### The biaxial strain in the (110) plane at which LiH2N (I-4) reaches a given minimum direct gap

For LiH2N (I-4), the question is which biaxial strain in the (110) plane brings the minimum direct gap to 4.267 eV, within 0.009 eV. Runs with r2SCAN in the unnamed plane-wave code settle it. Only a discrete set of settings can be examined here, namely -4.5, -3, -1.5 and 0 %.

A first calculation at 0 % yields 4.078 eV.

The first run used a setting at one end of the available range, and its value came out too low. Only the settings on one side of it therefore remain, and the next is −1.5 %, which gives 4.145 eV.

The last two runs, joined by a straight line, point to roughly −4.2 %. At −4.5 %, the nearest available setting, the result is 4.265 eV.

That is within the tolerance, and the search stops here.